Among 13 crystals that contain caesium, one with a minimum direct gap of 3.60 eV, within 0.10 eV, is to be found. Candidates are calculated one by one with PBEsol in the unnamed code.

Before the search, we gather the formation energy of each candidate from earlier calculations into a table.

```
candidate	structure	formation energy (eV/atom)
Cs2Pb2Br3Cl3	Pmmm	-1.479
Cs2GePbI6	Fm-3m	-1.101
CsLiMoO4	F-43m	-2.192
CsLiTaNbO6	R3m	-2.499
Cs2Ba2Br3Cl3	Pmm2	-2.228
Cs2PtCl6	Fm-3m	-1.358
ThCs2F6	P-62m	-3.598
CsKPb2I6	P4/mmm	-1.101
Cs2ZrCl6	Fm-3m	-2.086
CsLiMoS4	F-43m	-0.781
Cs2Pb2O3	R-3m	-1.246
Cs2YCuCl6	Fm-3m	-1.883
Cs2Ca2Br3Cl3	Pmm2	-2.234
```

Among crystals that contain caesium, a higher formation energy mostly goes with a smaller minimum direct gap, according to earlier results. This helps us choose the next candidate. The first candidate is Cs2Ca2Br3Cl3, and its minimum direct gap comes out as 4.64 eV. The result is above the target. The next candidate should have a higher formation energy, so we take Cs2Pb2Br3Cl3 (-1.479 eV/atom) and obtain 1.51 eV. From a straight line through the last two results we estimate a formation energy of -1.983 eV/atom. The nearest candidate left is Cs2YCuCl6, with -1.883 eV/atom, giving 2.68 eV. The linear estimate from the last two results is a formation energy of about -2.201 eV/atom. We take CsLiMoO4, whose formation energy of -2.192 eV/atom is nearest, and obtain 4.65 eV. Drawing a straight line through the last two points, we expect the target near a formation energy of -2.027 eV/atom. The closest remaining candidate is Cs2ZrCl6, at -2.086 eV/atom, which yields 3.64 eV. This crystal meets the requirement, and we stop here after five runs.